For Co2NiSi6 (P-3m1), the pressure is sought at which the change in volume per atom equals −1.24 % to within 0.20 %. The calculations use optB88-vdW in VASP. The available settings are limited to 2, 4, 6 and 8 GPa, and no runs can be made at other values.

A first run is made at 6 GPa. It gives −3.35 %.

Too low. With one run only, the direction is unclear, and a second run at 2 GPa is made. It yields −1.20 %.

This value meets the tolerance, and no further runs are needed.

By interpolation between the runs, the exact value of −1.24 % corresponds to about 2.07 GPa.